## Finding the biaxial strain in the (001) plane that gives TiRu (CsCl type) the wanted maximum zone-centre phonon frequency without LO shift

Our goal here: a maximum zone-centre phonon frequency without LO shift of 232.6 cm⁻¹ for TiRu (CsCl type), within 0.9 cm⁻¹, by choosing the right biaxial strain in the (001) plane. All runs are done with PBE in VASP 6.6.1. Runs can only be done at the following settings: -2.4, -1.6, -0.8 and 0 %.

We start at 0 % and get 220.3 cm⁻¹. The first run, at the outermost setting, gave a value that is too low. With that, the search can only move in one direction. Next comes −0.8 %, with a result of 226.3 cm⁻¹. Drawing a straight line through the last two results, the target lies near −1.64 %. The nearest available setting, −1.6 %, gives 232.0 cm⁻¹. That is close enough to 232.6 cm⁻¹, and the search ends after three runs.

All runs from this page are collected below, in the order in which they were done.

```
strain (%)	max. phonon at Γ, no LO shift (cm⁻¹)
0	220.3
-0.8	226.3
-1.6	232.0
```